**Reaching a set volume per atom in V2W3 (C2/m) by adjusting the strain along [001] under uniaxial stress**

Which strain along [001] under uniaxial stress brings the volume per atom of V2W3 (C2/m) to 14.832 Å³, give or take 0.008 Å³? The answer comes from PBEsol calculations in SIESTA. At present, the runs are limited to 0, +1.2, +2.4 and +3.6 %.

The search opens with a run at 0 %, which gives 14.729 Å³.

It is known that stretching a crystal usually gives it more volume. With the current value too low, the next setting is +1.2 %, and it gives 14.779 Å³.

A linear estimate from the previous two runs gives about +2.5 %. Next comes +2.4 %, the nearest available setting, with 14.835 Å³.

Since this lies within the tolerance of the target, no further runs are needed.